The biaxial strain in the (0001) plane required for Si3Ge2Sn2C3 (R3m) to have a density of 4.760 g/cm³, within a tolerance of 0.007 g/cm³, is found through a series of MACE-MPA-0 calculations in MACE. Runs can be carried out at 0, +0.8, +1.6 and +2.4 %, and at no other setting.

Starting at +2.4 %, the calculation returns 4.711 g/cm³. Physical reasoning fixes the next step. The present value is too low, and stretching a crystal usually lowers its density, so the search continues with +1.6 %, giving 4.761 g/cm³. The target of 4.760 g/cm³ is thereby met within the tolerance, and the search ends after two runs.